**Exercise: screening films with (11-20) faces by ionisation energy**

The task is to find, among 12 films with (11-20) faces, one whose ionisation energy is 5.5 eV to within 0.1 eV. Each candidate is calculated in turn with PBEsol in VASP 6.6.1.

From earlier calculations we already know the band gap of every candidate. These values are collected in the following table.

\begin{tabular}{lrrr}
\hline
candidate & crystal structure & film & band gap (eV) \\
\hline
GaInSbAs(11-20) & P3m1 & 6.5 Å & 0.66 \\
GaInSbP(11-20) & R3m & 8.5 Å & 0.92 \\
NaLi5P2(11-20) & P3m1 & 4.3 Å & 0.65 \\
ZnCd3Se4(11-20) & P3m1 & 4.2 Å & 2.27 \\
Al3GaInP5(11-20) & R3m & 3.9 Å & 2.01 \\
SrBiSbO6(11-20) & P312 & 10.9 Å & 1.14 \\
YAlN2(11-20) & R-3m & 4.8 Å & 0.32 \\
Cd5Te2SeS2(11-20) & R3m & 8.7 Å & 1.37 \\
Zn2TeS(11-20) & R3m & 8.1 Å & 1.87 \\
GaAlAs2(11-20) & – & 8 Å, As at the surface & 1.00 \\
CdS(11-20) & wurtzite & 8.2 Å & 1.87 \\
Ba2SO(11-20) & R-3m & 8.3 Å & 2.28 \\
\hline
\end{tabular}

Among films with (11-20) faces, a larger band gap mostly goes with a higher ionisation energy, according to earlier results. This helps us choose the next candidate. A calculation for YAlN2(11-20) comes first and yields 3.3 eV. We are below the target, so we move to Cd5Te2SeS2(11-20), with a larger band gap of 1.37 eV. Its result is 5.6 eV. The result fits the target of 5.5 eV, so this is the crystal we wanted. In all, the search took two runs.